The question is at which strain along [0001] under uniaxial stress the volume per atom of GaInP2 (R3m) reaches 22.81 Å³, within 0.01 Å³. We answer it with PBEsol calculations in ABINIT 10.8.3. Keep in mind that the calculations are available at 0, +0.5, +1 and +1.5 % and at no other settings.

Starting at 0 %, we obtain 22.75 Å³. The current value is too low, and stretching a crystal usually gives it more volume. This points to +1 % as the next setting. The run gives 22.87 Å³. The last two runs suggest, by a straight line, a setting of about +0.50 %. At +0.5 %, the closest available, the result is 22.81 Å³. This falls inside the tolerance, so no further runs are needed. In total the search took three runs.